I want the biaxial strain in the (10-10) plane that brings the density of AlGaSbAs (R3m) to 4.87 g/cm³, within 0.01 g/cm³, and I find it through PBEsol calculations in VASP. In this workflow I am limited to the settings -2, -1, 0, +1 and +2 %.

The run at 0 % comes first and gives 4.74 g/cm³.

The value so far is too low. Since stretching a crystal usually lowers its density, I moved to −1 %, which gave 4.80 g/cm³.

Drawing a straight line through the last two points, I expect the target at about −2.2 %. The run at −2 %, the nearest setting, gives 4.87 g/cm³.

The value is within the tolerance, which completes the search in three runs.